We look among 11 films that contain magnesium for one whose surface energy equals 0.84 J/m² to within 0.05 J/m². Each candidate in turn receives a PET-OMat-S calculation in UPET. Earlier calculations give the mean nearest-neighbour distance of each candidate, as the following table lists.

```
candidate         crystal structure    film  mean nearest-neighbour distance (Å)
MgIn3(111)               Cu3Au type   8.0 Å                                3.251
Mg2Ge(111)             antifluorite   3.7 Å                                2.731
Mg2SbN3(110)                 Cmc2_1   5.1 Å                                1.993
Mg2SnO4(010)                   Pbam   9.8 Å                                1.991
Mg2PtSi(10-10)             P6_3/mmc   3.7 Å                                2.426
Mg3ZnO4(010)                   C2/m   7.5 Å                                2.050
MgGaInO4(11-20)                 R3m   8.4 Å                                1.978
MgTiIn2N4(11-20)              P-6m2   8.8 Å                                2.031
MgCd2AsP(11-20)                P3m1   6.3 Å                                2.628
Mg3P2(11-20)                  P-3m1  12.4 Å                                2.567
Mg3Se2S(010)                 Cmc2_1   3.6 Å                                2.423
```

The choice of the next candidate follows a trend seen in earlier results for films that contain magnesium: a larger mean nearest-neighbour distance mostly comes with a lower surface energy. We begin with Mg2PtSi(10-10), which gives 1.17 J/m². This result is too high, so we turn to a crystal with a larger mean nearest-neighbour distance: Mg2Ge(111), whose mean nearest-neighbour distance is 2.731 Å. It gives 0.57 J/m². A straight line through the last two results puts the target at a mean nearest-neighbour distance of about 2.594 Å. Among the remaining candidates, Mg3P2(11-20) comes nearest (2.567 Å), and it gives 0.84 J/m². This is the crystal the search looks for, and the search ends after three runs.